The question addressed here is what biaxial strain in the (001) plane gives Ta3Nb3As2P4 (Cm) a mean nearest-neighbour distance of 2.519 Å, allowing a deviation of 0.002 Å. It is answered by calculations with PET-OMAD-S in UPET. The setting may take the values -3, -2, -1 and 0 % and no others.

The value obtained at 0 %, the starting point, is 2.528 Å. So far the value is too high. It is known that stretching a crystal usually moves its atoms apart. The search therefore continues with -1 %, and the result is 2.518 Å. As this lies within the tolerance around the target value, 2.519 Å, the search stops here after two runs. If the results are interpolated, the exact value of 2.519 Å is expected at about -0.90 %.